The question addressed is which of 13 crystals that contain arsenic reaches a longitudinal speed of sound of 4.654 km/s, within 0.090 km/s. The longitudinal speed of sound is obtained candidate by candidate from PET-OMat-S calculations in UPET. Earlier calculations provide the mean nearest-neighbour distance for every candidate, as given in the following table.

```
candidate            mean nearest-neighbour distance (Å)
AlInAs2 (P4/mmm)                                    2.77
AlGa2SbAs2 (Imm2)                                   2.54
Cr4MoAs4C (P3m1)                                    2.35
AlGa2In2As5 (I-4m2)                                 2.54
CuAgAs2Te2 (Pmn2_1)                                 2.53
Al5GaSb3As3 (P3m1)                                  2.55
In4SbAsP2 (Amm2)                                    2.64
SrCa2As2 (P-3m1)                                    3.01
AlB2AsP2 (I-4m2)                                    2.10
Ga3As2P (Imm2)                                      2.42
Al2InAs3 (P3m1)                                     2.51
AlGaSbAs (Cm)                                       2.54
AlGa5As4P2 (P1)                                     2.42
```

For crystals that contain arsenic, earlier results indicate that the longitudinal speed of sound is mostly lower where the mean nearest-neighbour distance is larger. This trend is used to choose the next candidate.

1. The first calculation, for Ga3As2P, gives 5.003 km/s.
2. This is too high, so a crystal with a larger mean nearest-neighbour distance is taken next. The choice is Al2InAs3, with a mean nearest-neighbour distance of 2.51 Å, and it gives 4.929 km/s.
3. A straight line through the last two results puts the target at a mean nearest-neighbour distance of about 2.84 Å. Of the remaining candidates, AlInAs2 comes closest, at 2.77 Å, and gives 4.382 km/s.
4. A linear estimate from the two latest results gives a mean nearest-neighbour distance of approximately 2.64 Å. Of the candidates not yet calculated, In4SbAsP2 lies nearest at 2.64 Å, and it yields 4.034 km/s.
5. The value obtained for In4SbAsP2 runs counter to the rule of thumb and lies further from the target. Other influences besides the mean nearest-neighbour distance are thus at work, and the search goes on. Since the result is too low, the search moves to a smaller mean nearest-neighbour distance. The candidate AlGa2SbAs2, whose mean nearest-neighbour distance is 2.54 Å, gives 4.602 km/s.

This crystal therefore meets the target of 4.654 km/s, and the search concludes after five runs.